Which of these 9 crystals of four elements has a minimum direct gap of 2.563 eV, within 0.060 eV? We find out by calculating minimum direct gap for one candidate after another with PBE+D3(BJ) in GPAW. Earlier calculations give us the formation energy for each candidate, listed here:

```
candidate,formation energy (eV/atom)
ZrSiGe2O8 (Pmm2),-2.09
GaCuBr2Cl2 (Cm),-0.82
Cu2BiSbS4 (P2_1/m),-0.35
MoGeAs2F4 (Amm2),-1.11
Bi2BrClO2 (P2_1/m),-1.34
Sb2SeSI2 (Pmn2_1),-0.52
TiSb2H2O6 (P-3m1),-1.21
Al8Te2Se5S (Pm),-0.57
NaLiNb2Br12 (Pc),-1.27
```

Earlier results for crystals of four elements show that those with a higher formation energy mostly have a smaller minimum direct gap. We can use that to guide the choice. First up is NaLiNb2Br12: 1.445 eV. Since the result is below the target, we pick ZrSiGe2O8 with its lower formation energy of −2.09 eV/atom. That gives 2.531 eV. That's within the tolerance of the target, so we have found our crystal.